The goal is a band gap of 4.18 eV for ZrHfTi2O8 (I-4), within 0.02 eV. We vary the biaxial strain in the (001) plane and calculate each setting with mBJ in VASP. A relaxation with PBE provides the crystal structures for these calculations. We can run the calculations only at -2.4, -1.2, 0, +1.2 and +2.4 %.

Our first run uses 0 % and returns 4.11 eV. This is too low, and one run does not show which way to go, so we try −2.4 % next. It gives 4.25 eV. Fitting a straight line to the last two runs puts the target near −1.2 %. We take −1.2 %, the closest setting, which yields 4.18 eV. This meets the target of 4.18 eV within the tolerance, which ends the search after three runs.

The following table collects the runs described above in the order in which they were carried out.

| strain (%) | band gap (eV) |
|---|---|
| 0 | 4.11 |
| −2.4 | 4.25 |
| −1.2 | 4.18 |